Which of 10 crystals that contain nickel has a volume per atom of 11.8 Å³, within 0.3 Å³? I calculate the volume per atom with MACE-MPA-0 in MACE 0.3.16, one candidate at a time.

The table below gives the mean atomic mass of each candidate, which is known in advance.

```
candidate           mean atomic mass (u)
InNi6As (P4/mmm)                   67.74
BaNiCuSb2 (I-4m2)                 100.62
Ni4Bi3Sb (P-3m1)                  122.93
FeNi2Ir3Si3 (P3m1)                 92.68
Sr2NiWO6 (I4/m)                    51.38
NiCu9Pt2 (P4/mmm)                  85.06
Ni2CuRu2 (C2/m)                    76.61
Cr2NiSe4 (spinel)                  68.37
TaAl3Co6Ni2 (Pmm2)                 61.07
BaNi2As2 (I4/mmm)                  80.91
```

Among crystals that contain nickel, a higher mean atomic mass mostly goes with a larger volume per atom, as earlier results show. This tells me which candidate to try.

First I calculate Ni2CuRu2, which gives 12.5 Å³. Too high, so the next candidate should have a lower mean atomic mass. I pick InNi6As, with 67.74 u, which gives 12.3 Å³. To bring the value down, I go to a crystal with a lower mean atomic mass: TaAl3Co6Ni2 (61.07 u). It gives 12.0 Å³. This crystal meets the requirement, so no further candidates need to be checked.